**Lattice parameter a of Sr4CaO5 (I4/m) versus share of Sr replaced by Ba: search for a target value**

The lattice parameter a of Sr4CaO5 (I4/m) should reach 8.51 Å, within 0.03 Å. The share of Sr replaced by Ba needed for this is found by vdW-DF3-opt2 calculations in Quantum ESPRESSO 7.5. The available settings are limited to 0, 25, 50, 75 and 100 %.

We start at 50 % and obtain 8.29 Å.

The result falls short of the target, but one run cannot show the direction. A second run, at 0 %, yields 8.03 Å.

By linear estimate from the last two runs, the target lies at about 92 %. The run at 100 %, the nearest setting available, gives 8.53 Å.

The result meets the target of 8.51 Å within tolerance, so the search stops here, after three runs.